The question is at which strain along [100] under uniaxial stress the volume per atom of Cd4HgTe5 (Imm2) comes to 36.67 Å³ to within 0.01 Å³. It is answered by calculations with SevenNet-l3i5 in SevenNet 0.13.0. No setting other than 0, +0.5, +1 and +1.5 % can be used in the runs.

At 0 % the first result is 36.50 Å³. At this stage the result is too low, and stretching a crystal usually gives it more volume. Setting +0.5 % is therefore run next. It gives 36.56 Å³.

On a linear estimate the target lies at about +1.42 %. Of the settings available, +1.5 % is nearest. It gives 36.67 Å³. This is within the tolerance, and the search ends.